Calculations with PBEsol in VASP 6.6.1 serve to find the share of Mg replaced by Cd that brings the density of MgO (rock salt) to 5.510 g/cm³, to within 0.200 g/cm³. Calculations are available only at 0, 25, 50, 75 and 100 %, so the answer must be chosen from these settings.

The search begins at 50 % with a value of 6.043 g/cm³. This is too high, and one run does not show which way to go, so a second run follows at 0 %. It gives 3.588 g/cm³. With the target bracketed by the runs at 0 % and 50 %, the next run at 25 % yields 4.875 g/cm³. No available setting meets the target. The results for 25 % and 50 %, which are neighbouring settings, bracket 5.510 g/cm³, but neither lies within the tolerance. The closer is 50 %, with 6.043 g/cm³, and a straight line between the two results reaches 5.510 g/cm³ at about 39 %.